Dependence of the lattice parameter c of FeB3N4 (P-6m2) on pressure

Calculations with vdW-DF-cx in SIESTA 5.4.2 are used to find the pressure at which FeB3N4 (P-6m2) has a lattice parameter c of 11.9782 Å, within 0.0200 Å. The available settings are limited to 0, 0.5, 1 and 1.5 GPa.

A value of 12.3393 Å results from the initial run at 0 GPa. The value obtained so far is too high. Since pressure usually shortens the lattice parameters, 1 GPa was run next, and 12.0665 Å was obtained. A straight-line estimate through the last two points gives about 1.32 GPa. The nearest available setting is 1.5 GPa, and it yields 11.9694 Å. This is within the tolerance, and the search ends after three runs.